This memo tracks a search on Zn2Fe3Ni5 (P4/mmm). The shear strain between [100] and [001] is varied until the mean nearest-neighbour distance is 2.46 Å within 0.01 Å. All runs use PBE in GPAW. Results can be obtained only for 0, +2.25, +4.5 and +6.75 %.

Run 1 at 0 % gives 2.52 Å. The first run used a setting at the end of the range. Its result was too high. Only settings on one side remain. The next run uses +4.5 %. It gives 2.48 Å. A linear estimate puts the target near +6.8 %. The run at +6.75 %, the nearest available, gives 2.46 Å. The result is close enough to 2.46 Å. The search ends here, after three runs.